Which biaxial strain in the (100) plane gives BaTiO3 (P4mm) the volume per atom we want

What biaxial strain in the (100) plane puts the volume per atom of BaTiO3 (P4mm) at 12.822 Å³? Within 0.020 Å³ is good enough. We try settings one by one with WC in SIESTA. Runs are possible at -1, -0.5, 0, +0.5 and +1 %. That's the full list.

Start with 0 %. It comes out at 12.727 Å³.
So far the value is too low. We know that stretching a crystal usually gives it more volume. So the next setting is +0.5 %. It gives 12.816 Å³.
This one is within the tolerance. So we are finished. It took two runs.